The minimum direct gap of SiGe3O8 (R-3) depends on the biaxial strain in the (0001) plane. We look for the biaxial strain in the (0001) plane that gives 1.856 eV, within 0.030 eV. For this we run PBEsol calculations in VASP 6.6.1. Only a fixed set of settings is available. These are -1.2, 0, +1.2 and +2.4 %.

We begin with 0 %. This gives 1.692 eV. The result is below the target. We do not yet know the direction. A second run at +2.4 % gives 1.198 eV. The last two runs give a linear estimate of about -0.8 %. The nearest available setting is -1.2 %. There we get 1.846 eV. The result agrees with 1.856 eV within the tolerance. The search ends after three runs.